At which biaxial strain in the (0001) plane does the band gap of Mg2PBr (P3m1) come to 1.54 eV, within 0.02 eV? We answer this with PBE calculations in GPAW. Only the following settings can be computed: -3.6, -2.4, -1.2 and 0 %.

At 0 %, the first run yields 1.86 eV. An extreme setting was tried first. The value there is too high. Only one direction is left open. Setting −2.4 % is run next. It yields 1.68 eV. From the last two runs, a straight line gives about −4.3 %. We take −3.6 %, the nearest setting. It returns 1.54 eV. That lies within the tolerance. The search took three runs.